Screening crystals of four elements by band gap

We have 12 crystals of four elements and want one whose band gap is 2.76 eV, give or take 0.10 eV. We calculate the band gap for one candidate after another with r2SCAN in the unnamed plane-wave code.

Here is the formation energy for each candidate, taken from earlier calculations.

| candidate | structure | formation energy (eV/atom) |
|---|---|---|
| Cd3Ni2Pt2Sn3 | Pm | −0.26 |
| Zn2Cd3TeS4 | I-4m2 | −0.78 |
| KLuTi2O6 | Amm2 | −3.24 |
| ScGaIn2O6 | P-6m2 | −2.36 |
| ScGa11Ge6O30 | P1 | −2.03 |
| YBiTeO2 | I4mm | −2.11 |
| ZrHf3Nb4N8 | P-6m2 | −1.55 |
| Al3In3Sb5As | Pmm2 | −0.27 |
| CaCdSn2P4 | I-4 | −0.35 |
| BaLaCu2O6 | P4/mmm | −1.90 |
| Zn6As3BrCl2 | P31m | −0.52 |
| HfTa2Nb2C5 | Imm2 | −0.82 |

Earlier results for crystals of four elements show that those with a higher formation energy mostly have a smaller band gap. We use that to pick which candidate to try.

First up is BaLaCu2O6. It comes out at 0.00 eV.

That is too low, so we pick a crystal with a lower formation energy: KLuTi2O6, at −3.24 eV/atom, which gives 2.76 eV.

Here we find it: this is the crystal we are after.